# Target lattice parameter b of LiInO (C2/m): search over pressure

The pressure at which the lattice parameter b of LiInO (C2/m) comes to 7.0504 Å, within 0.0100 Å, is sought. Calculations were performed with r2SCAN in VASP 6.6.1. No settings other than 0, 2, 4 and 8 GPa were considered in the calculations.

The value obtained in the first run, at 2 GPa, is 7.1286 Å. The next run used 4 GPa, which gave 7.0572 Å. This setting was chosen on the side indicated by physics, since pressure usually shortens the lattice parameters and the preceding value was too high. The search ends at 4 GPa, where 7.0572 Å meets the target. Two runs were needed.